Using PBE in the unnamed plane-wave code, I look for the pressure at which the band gap of Mg2Ge (antifluorite) equals 0.12 eV, within 0.01 eV. You can choose among -2, -1, 0, 0.3, 0.7, 1.5, 3, 5 and 10 GPa, since these are the settings at which runs can be done.

At 10 GPa, the first result is 0.00 eV. Because the first setting was already the last one available in its direction, a value that is too low leaves me with one side to search. I pick 0.7 GPa and obtain 0.15 eV. According to a linear estimate from the last two runs, about 2.56 GPa should hit the target. The nearest available choice is 3 GPa. It yields 0.12 eV. The result lies within the tolerance, so I am done after three runs.